## Finding the biaxial strain in the (0001) plane for a target mean nearest-neighbour distance in WSe2 (P6_3/mmc)

For WSe2 (P6_3/mmc), the biaxial strain in the (0001) plane is varied until the mean nearest-neighbour distance reaches 2.5572 Å, within 0.0010 Å. Each value comes from PBE+D3(BJ) in GPAW. Only the settings 0, +1.2, +2.4 and +3.6 % are available for runs.

We start at 0 % and obtain 2.5338 Å.

So far the result is too low. It is known that stretching a crystal usually moves its atoms apart, so +1.2 % is the next setting to try. It gives 2.5411 Å.

A linear estimate from the last two points puts the target near +3.8 %. We run at +3.6 %, the closest setting, and get 2.5574 Å.

With this result inside the tolerance, the search is complete.